Which of these 13 crystals that contain lithium reaches an effective hole mass of 0.766 mₑ, to within 0.080 mₑ? To find out, we run PBE calculations in CP2K 2026.2, one crystal after another.

From earlier calculations, the minimum direct gap of every candidate is already known:

```
candidate	structure	minimum direct gap (eV)
Li2NbOF5	P3_1	4.25
LiSbS2	P-3m1	1.16
LiPSe2	Cm	0.30
CaLiP	P-62m	1.54
NaLiSi2	C2/c	0.89
LiMgF3	Cmcm	7.08
LiBiO2	R-3m	1.43
SrLi3ScTe4	P-43m	1.91
LiSbS3	R3c	0.57
NaLiH2	P4/mmm	4.06
Na2LiBr2Cl	P3m1	4.23
SrLiP	P-62m	1.55
LiTa2AgO6	Cmmm	1.79
```

For crystals that contain lithium, earlier calculations suggest that minimum direct gap and effective hole mass tend to rise together. The choice of the next candidate follows this trend. We start with SrLiP, which gives 0.292 mₑ. Below target. Going to a larger minimum direct gap, we calculate SrLi3ScTe4 (1.91 eV) and get 0.681 mₑ. Since we fell short, the next choice is NaLiH2, with a larger minimum direct gap of 4.06 eV. Its result is 0.717 mₑ. Since the value is within the tolerance, this is the crystal the search was meant to find.